Effect of pressure on the density of GaCo (CsCl type), with a target value in view

Question: what pressure gives GaCo (CsCl type) a density of 10.02 g/cm³, within 0.04 g/cm³? The runs below use PBEsol as implemented in the unnamed code. Available settings: 0, 5, 10, 15 and 20 GPa. Calculations at other settings are not possible.

Starting at 0 GPa, I get 9.33 g/cm³. Result so far: too low. It is known that pressure raises the density, which points to 5 GPa. That run gives 9.55 g/cm³. The linear estimate from the last two runs is about 15.7 GPa. I run the closest setting, 15 GPa, and get 9.95 g/cm³. The last step went the right way but not far enough, so I go on to 20 GPa. It gives 10.13 g/cm³. I found no setting that works. The target of 10.02 g/cm³ lies between the results for 15 GPa and 20 GPa, which are neighbours in the list, yet both miss the tolerance. Closest: 15 GPa, with 9.95 g/cm³. Linear interpolation puts the target near 16.9 GPa.